The target is a band gap of 0.487 eV, within 0.080 eV, among 13 crystals that contain arsenic. The band gap is obtained for one candidate at a time from HSE06 calculations in the unnamed code. The crystal structures used here had previously been relaxed with r2SCAN. The mean atomic mass of each candidate is already known and is listed below.

| candidate | mean atomic mass (u) |
|---|---|
| Al2AsP (P3m1) | 40 |
| GaIn2As3 (I-4m2) | 87 |
| ZnSnAsP (I2_12_12_1) | 72 |
| Zn2Si2AsP3 (C2) | 44 |
| Hf4BiAsP2 (P-6m2) | 132 |
| Al2GaAsP2 (Imm2) | 43 |
| Ga2SbAs (Pmn2_1) | 84 |
| GaIn5AsP5 (Pmm2) | 73 |
| In5SbAs3P (R3m) | 95 |
| AlIn4As5 (R3m) | 86 |
| Al2CuAsSe2 (I-4m2) | 58 |
| BaBiAsO6 (P312) | 57 |
| In7Sb6As (R3m) | 115 |

Among crystals that contain arsenic, a higher mean atomic mass has mostly gone with a smaller band gap in earlier results, and the search makes use of this.

1. A first calculation for Al2CuAsSe2 yields 1.842 eV.
2. Since the value is too high, a candidate with a higher mean atomic mass follows, namely GaIn2As3 with 87 u. The calculation gives 0.500 eV.

The search is complete, since this crystal meets the target, 0.487 eV.